Search over pressure for Ga4As3P (P3m1): the lattice parameter c should come to 12.93 Å within 0.02 Å. Calculations: PET-OMat-S, UPET. Calculations can be done at 0, 1.5, 3, 4.5 and 6 GPa only.

First run at 0 GPa: 13.22 Å.

Current value: too high. It is known that pressure usually shortens the lattice parameters. This points to 1.5 GPa as the next setting, and it gives 13.13 Å.

On a straight line through the last two runs, the target falls at about 4.8 GPa. The run at 4.5 GPa, closest to that, gives 12.96 Å.

Right direction, not far enough. Next at 6 GPa: 12.88 Å.

Result of the search: no suitable setting. The neighbouring settings 4.5 GPa and 6 GPa give results on either side of 12.93 Å, both outside the tolerance. 4.5 GPa comes closest, with 12.96 Å. On a straight line between the two results, 12.93 Å is reached at about 5.1 GPa.